## Screening of crystals of 5 elements for a target minimum direct gap

Calculations with r2SCAN+D3(BJ) in the unnamed plane-wave code were performed for one candidate at a time, to identify which of 14 crystals of 5 elements has a minimum direct gap of 2.00 eV within 0.08 eV.

For each candidate, the formation energy is available from earlier calculations and is given in the following table.

```
candidate               formation energy (eV/atom)
PH2SeC8F3 (P-1)                              -0.30
Zr2TiSnN4Cl4 (Fmm2)                          -1.57
H3C4S2NO (P-1)                               -0.20
H2C9S2N2Cl2 (P-1)                             0.03
H3Se2C4NO (P-1)                              -0.10
H2C10SO2F4 (P-1)                             -0.49
H2SeC10O2F4 (P-1)                            -0.46
H5C9SClO (P-1)                               -0.16
ZnAl3GaCdO8 (R3m)                            -2.59
PdH12C12N2Cl4 (P-1)                          -0.24
HgH4C3Br2N (P-1)                             -0.28
Sc3ZnGaCdO8 (R3m)                            -2.85
PTeH2C8F3 (P-1)                              -0.27
ZnH10C10Br4N2 (P2_1/c)                       -0.31
```

Among crystals of 5 elements, a higher formation energy has mostly gone with a smaller minimum direct gap in earlier results, and the selection was made accordingly.

First, PdH12C12N2Cl4 was calculated. The result is 1.43 eV.

Since the value falls short of the target, H2C10SO2F4 was taken next because of its lower formation energy of -0.49 eV/atom. The result is 3.40 eV.

A straight line through the last two points reaches the target at a formation energy of about -0.31 eV/atom. Among the candidates not yet calculated, ZnH10C10Br4N2 (-0.31 eV/atom) is closest and yields 2.01 eV.

This crystal meets the criterion, and the search stops here.